Finding the strain along [001] under uniaxial stress that gives Ga3P2N (Cmc2_1) a chosen minimum direct gap

The task is to find the strain along [001] under uniaxial stress at which the minimum direct gap of Ga3P2N (Cmc2_1) reaches 1.23 eV, within 0.01 eV. We answer this with vdW-DF-cx calculations in SIESTA. Only the settings 0, +0.8, +1.6 and +2.4 % can be used for runs.

Our first setting is +1.6 %. The result is 1.31 eV. This is above the target, and one run does not show which way to go, so a second run is made at +0.8 %. It gives 1.40 eV.

From a straight line through the last two points, the target should lie near +2.31 %. The nearest setting we can use is +2.4 %, and it gives 1.23 eV. The result is within the tolerance, which ends the search.

The following table gives each run from the steps above, in the order in which they were made.

```
strain (%)  minimum direct gap (eV)
1.6                            1.31
0.8                            1.40
2.4                            1.23
```